This section locates the biaxial strain in the (001) plane at which the calculated mean nearest-neighbour distance of Nb2AsP (Imm2) equals 2.5108 Å, within 0.0010 Å. All runs use LDA in VASP. The accessible settings are restricted to -2.25, -1.5, -0.75 and 0 %.

Starting from 0 %, the calculation gives 2.5311 Å. −0.75 % is chosen next because the value is too high and stretching a crystal usually moves its atoms apart. This run gives 2.5237 Å.

A straight line through the last two runs reaches the target at about −2.06 %. The nearest available setting, −2.25 %, gives 2.5104 Å. This value falls inside the tolerance, which concludes the search.